# Finding the biaxial strain in the (100) plane that sets the volume per atom of YNi (Pnma)

The volume per atom of YNi (Pnma) should come to 20.237 Å³, give or take 0.010 Å³. We vary the biaxial strain in the (100) plane and compute the volume per atom with SevenNet-0 in SevenNet 0.13.0. We can only run the calculations at 0, +0.75, +1.5 and +2.25 %.

The first run, at +2.25 %, gives 20.438 Å³. The current value is too high, and stretching a crystal usually gives it more volume. We therefore try +1.5 % and get 20.372 Å³. A straight line through the last two points gives about -0.03 %. The nearest available setting is 0 %. It yields 20.234 Å³. That is close enough to 20.237 Å³. The search stops after three runs.